Searching point defects in crystals that contain arsenic for a target change in volume per atom

Which of the 11 point defects in crystals that contain arsenic reaches a change in volume per atom of 2.66 %, within 0.20 %, follows from calculations with PBE in the unnamed plane-wave code, run for one candidate at a time.

The table below lists the distance to the site's neighbours for each candidate, taken from earlier calculations.

| candidate | crystal structure | defect | mean distance to neighbours (Å) |
|---|---|---|---|
| Al4Ga4Sb5As3 | Cm | Zn-doped, cell of 32 atoms | 2.59 |
| In6SbAs5 | Pm | 16.7% Cd | 2.68 |
| AlIn5As6 | Cm | 4.17% Sn | 2.76 |
| AlGa3As2P2 | Cm | Cd-doped, cell of 32 atoms | 2.56 |
| Al3In2As5 | C2 | Pb-doped, cell of 30 atoms | 2.80 |
| AlAs | zinc blende | Eu-doped, cell of 54 atoms | 2.81 |
| Al2AsP | P-4m2 | Te-doped, cell of 32 atoms | 2.71 |
| In3AsP2 | P3m1 | Se-doped, cell of 24 atoms | 2.78 |
| In4As2PN | Cm | S-doped, cell of 32 atoms | 2.72 |
| Ga4As3P | R3m | Sn-doped, −0.5% biaxial strain in the (0001) plane, cell of 32 atoms | 2.60 |
| OsAsP | Pmn2_1 | Te-doped, cell of 24 atoms | 2.60 |

For point defects in crystals that contain arsenic, earlier results link a larger distance to the site's neighbours to a larger change in volume per atom in most cases. The choice of the next candidate follows this trend.

1. Te-doped OsAsP comes first and gives 2.22 %.
2. The result falls short of the target. The search moves to a larger distance to the site's neighbours and takes In6SbAs5 with 16.7% Cd (2.68 Å), which gives -0.60 %.
3. Against the rule of thumb, In6SbAs5 with 16.7% Cd lands further from the target. The distance to the site's neighbours is not all that counts. Since the value lies below the target, the search picks Pb-doped Al3In2As5, whose distance to the site's neighbours of 2.80 Å is larger. It gives 3.21 %.
4. A straight line through the last two results puts the target at a distance to the site's neighbours of about 2.78 Å. Among the remaining candidates, Se-doped In3AsP2 comes nearest (2.78 Å) and gives 2.63 %.

This matches the target of 2.66 %, and the search ends after four runs.